### A target degree of spin polarisation near the Fermi level among crystals of three elements

The aim is a crystal with a degree of spin polarisation near the Fermi level of 27.77 %, within 2.00 %, chosen from 9 crystals of three elements. Candidates are calculated one by one with revPBE in PySCF 2.15.1. These values rest on structures that had already been relaxed, using PBEsol rather than the present method. For every candidate the mean atomic mass is known in advance, as the following table shows.

| candidate | structure | mean atomic mass (u) |
|---|---|---|
| HfCoSi | half-Heusler | 88.50 |
| GdRh3B | Pm-3m | 95.36 |
| GdNi3B | Pm-3m | 68.83 |
| GdPd3B | Pm-3m | 97.46 |
| SrCoO3 | cubic perovskite | 38.91 |
| TbZn2Ga | Heusler | 89.85 |
| Gd2AuSn4 | P-4m2 | 140.90 |
| Fe2Co3Ni3 | P-4m2 | 58.07 |
| MnMo3P4 | P-6m2 | 58.34 |

Among crystals of three elements, a higher mean atomic mass has mostly gone with a lower degree of spin polarisation near the Fermi level in earlier results, so I let that steer the search.

1. I start with Fe2Co3Ni3, whose degree of spin polarisation near the Fermi level comes out at 56.83 %.
2. The result is too high. The next candidate should have a higher mean atomic mass, so I take HfCoSi, with 88.50 u, and obtain 27.96 %.

That is within the tolerance, so this is the crystal I was looking for.